The question is at which biaxial strain in the (110) plane the volume per atom of La3Al2FeO9 (P4/mmm) reaches 11.616 Å³, within 0.020 Å³. I answer it with SevenNet-0 calculations in SevenNet. I can run the calculations at -1, 0, +1 and +2 % and at no other settings.

The first result, at 0 %, is 11.482 Å³.

The value so far is too low. Since stretching a crystal usually gives it more volume, I move to +1 %, which gives 11.630 Å³.

That is within the tolerance, and the search stops here.